For Si2GeSn (Pmm2), the maximum zone-centre phonon frequency without LO shift is to be brought to 452 cm⁻¹, within 1 cm⁻¹, by choice of biaxial strain in the (001) plane. Each run is a calculation with GFN1-xTB in tblite. Runs can be carried out at 0, +0.75, +1.5 and +2.25 % and at no other setting.

The search begins at 0 %, where the value is 457 cm⁻¹. The first run used a setting at one end of the range, and its value was too high. Only settings on one side remain, so the next run uses +1.5 %. It gives 446 cm⁻¹. Fitting a straight line to the last two runs gives roughly +0.68 %. The closest setting is +0.75 %, where the value is 452 cm⁻¹. This meets the target 452 cm⁻¹ within the tolerance. The search ends, having taken three runs.